This search looks for a crystal with a Fermi velocity of 3.95 ×10⁵ m/s, within 0.20 ×10⁵ m/s, among 12 crystals of three elements. The Fermi velocity is calculated with revPBE in VASP 6.6.1, one candidate at a time. Before these calculations, the structures had been relaxed with PBEsol. The mean atomic mass of every candidate is already known and is listed below.

| candidate | structure | mean atomic mass (u) |
|---|---|---|
| GeSn2C | R3m | 80.52 |
| Fe2PdPt | Pmmm | 103.30 |
| AlCoRh | P3m1 | 62.94 |
| ZrHfN2 | P4/mmm | 74.43 |
| Ti2HgSn | Pmmm | 103.76 |
| VWN2 | Imm2 | 65.70 |
| LaMnAu2 | P4/mmm | 146.95 |
| InPdSn2 | P-3m1 | 114.66 |
| PdPtTe2 | R3m | 139.18 |
| ZrVN2 | Imm2 | 42.55 |
| Ti2SiGe | P-6m2 | 49.11 |
| HfVN2 | Imm2 | 64.36 |

For crystals of three elements, earlier results show a trend. Where the mean atomic mass is higher, the Fermi velocity is mostly higher. The choice of candidates follows this trend.

1. GeSn2C is calculated first. It gives 4.44 ×10⁵ m/s.
2. The result lies above the target. The search moves to a lower mean atomic mass. The next candidate is ZrHfN2, with 74.43 u. It yields 10.35 ×10⁵ m/s.
3. The rule of thumb fails for ZrHfN2, whose result moved away from the target. This shows that the mean atomic mass does not explain everything. The search proceeds. Since the value is too high, the next crystal needs a lower mean atomic mass. Ti2SiGe has a mean atomic mass of 49.11 u. Its calculated value is 3.14 ×10⁵ m/s.
4. The target is higher than this result. The next choice is AlCoRh, whose mean atomic mass is higher, at 62.94 u. It gives 2.97 ×10⁵ m/s.
5. AlCoRh breaks the expected tendency. Its result is further from the target than before. The mean atomic mass is therefore not the only factor. Since the value is too low, the next crystal needs a higher mean atomic mass. VWN2 has a mean atomic mass of 65.70 u. Its calculated value is 4.03 ×10⁵ m/s.

Its result matches the target of 3.95 ×10⁵ m/s within the tolerance. This crystal is the one sought.